Candidates from crystals of space group R3m for a given density

Goal: among 11 crystals of space group R3m, find one with a density of 6.91 g/cm³ (tolerance 0.20 g/cm³). Each candidate is calculated separately in GPAW at the LDA level.

For each candidate the table gives the mean atomic mass, which is known beforehand.

| candidate | mean atomic mass (u) |
|---|---|
| Ga2SeS | 62.6 |
| CdPbTeSe | 131.5 |
| NbS2 | 52.3 |
| Al2SeS | 41.2 |
| TaNbMoC2 | 78.8 |
| AlAgSeS | 61.5 |
| InBPN | 42.7 |
| TaSe2 | 113.0 |
| GaSbAs2 | 85.3 |
| VCu3SeS3 | 52.1 |
| SnTeSe | 108.4 |

Earlier results for crystals of space group R3m show that those with a higher mean atomic mass mostly have a higher density. This guides the choice.

First candidate: GaSbAs2, with a density of 5.22 g/cm³. The result lies below the target. The next candidate therefore has a higher mean atomic mass: TaSe2, at 113.0 u, which gives 9.10 g/cm³. To bring the value down, SnTeSe is chosen (mean atomic mass 108.4 u, lower). Result: 6.87 g/cm³. This is the crystal that was looked for, so the search stops here.